The task is to find, among 13 crystals that contain nitrogen, a crystal whose effective electron mass is 0.21 mₑ within 0.01 mₑ. Each candidate is calculated in turn with LDA, using the unnamed plane-wave code.

For each candidate the minimum direct gap has been calculated before, and the values are listed in the table.

```
candidate  structure  minimum direct gap (eV)
InAlN2         P-3m1                     1.65
Lu3GaInN5        R3m                     1.47
Si3Ge3N8        Imm2                     2.14
YSc2In2N5       Imm2                     0.91
YSc2Al2N5       Imm2                     0.80
ScInN2          P3m1                     1.16
Ge3N4           P31c                     2.52
Y3GaInN5         R3m                     1.46
InBN2           P3m1                     0.42
AlB3N4         P-6m2                     2.95
BN          wurtzite                     8.29
Zr2SN2      P6_3/mmc                     1.56
Y2ScGaN4        R-3m                     1.29
```

Earlier results for crystals that contain nitrogen show that those with a larger minimum direct gap mostly have a larger effective electron mass. We use this to guide the choice.

For the first candidate, BN, we obtain an effective electron mass of 0.41 mₑ.

The result is above the target. The next candidate should have a smaller minimum direct gap, and Ge3N4, at 2.52 eV, gives 0.28 mₑ.

To bring the value down, we move to InAlN2, whose minimum direct gap of 1.65 eV is smaller. Its result is 0.21 mₑ.

So this is the crystal we were seeking, and no further candidates need be examined.